Using Quantum ESPRESSO 7.5 at the PBEsol level, we searched for the strain along [111] under uniaxial stress giving Mg2Si (antifluorite) a Debye temperature of 567.5 K, within 0.6 K. Only 0, +1, +2 and +3 % can be used as settings for the runs.

Starting at 0 %, we obtain 571.2 K. Starting from an extreme setting gave a value above the target. That leaves only the settings on one side, and +2 % comes next, at 563.8 K. From the last two runs, a linear estimate gives roughly +1.0 %. The run at +1 %, the closest available, yields 567.7 K. That falls within the tolerance, which ends the search after three runs.